Question: at which strain along [001] under uniaxial stress does the transverse strain of Bi2SeO2 (I4/mmm) reach 0.21 %, within 0.05 %? Answered with PET-OMat-S calculations in UPET. Runs are limited to -1.5, -0.75, +0.75 and +1.5 %.

The first run, at +0.75 %, gives -0.06 %. Current value: too low. It is known that a crystal that is stretched in one direction usually shrinks across it. This points to -1.5 % as the next setting, and it gives 0.31 %. Drawing a straight line through the last two results gives about -0.89 %. -0.75 % is the nearest setting and yields 0.04 %. Result of the search: no suitable setting. The neighbouring settings -1.5 % and -0.75 % give results on either side of 0.21 %, both outside the tolerance. -1.5 % comes closest, with 0.31 %. On a straight line between the two results, 0.21 % is reached at about -1.22 %.